# A crystal with a wanted volume per atom among crystals that contain sulfur

Problem: which of 15 crystals that contain sulfur has a volume per atom of 26.02 Å³, within 0.30 Å³? The volume per atom is calculated for one candidate at a time with r2SCAN+rVV10 in the unnamed code. The table gives the known mean atomic mass of the candidates.

```
candidate      structure  mean atomic mass (u)
TiPdMoS6              Cm                  49.2
TaSn2SeS5             Cm                  73.1
MgZn3Cd2Se3S3       P31m                  64.9
ZnS            rock salt                  48.7
SrNiS3          P6_3/mmc                  48.5
PbS               P4/nmm                 119.6
PdSiS3              C2/m                  46.1
Sb4Te3S3            C2/m                  96.6
CdZnS2               R3m                  60.5
Ge4TeSeSO             Pm                  68.1
PdS2                Pbca                  56.8
MgCd5S6               Cm                  64.9
ZnBe3TeSe2S           Cm                  51.3
PbSnS2              Amm2                  97.5
Nb2WMoSe6S2           Pm                  83.6
```

Since earlier results for crystals that contain sulfur show that a higher mean atomic mass mostly comes with a larger volume per atom, the mean atomic mass serves as a guide.

1. A first calculation on MgZn3Cd2Se3S3 returns 23.21 Å³.
2. As the value falls short of the target, the next candidate should have a higher mean atomic mass. This is Nb2WMoSe6S2, at 83.6 u, which gives 20.81 Å³.
3. Here the rule of thumb fails: Nb2WMoSe6S2 lies further from the target, so more than mean atomic mass matters. The search proceeds. To bring the value up, the next candidate has a higher mean atomic mass: PbS (119.6 u). It returns 25.86 Å³.

With this crystal the search ends after three runs.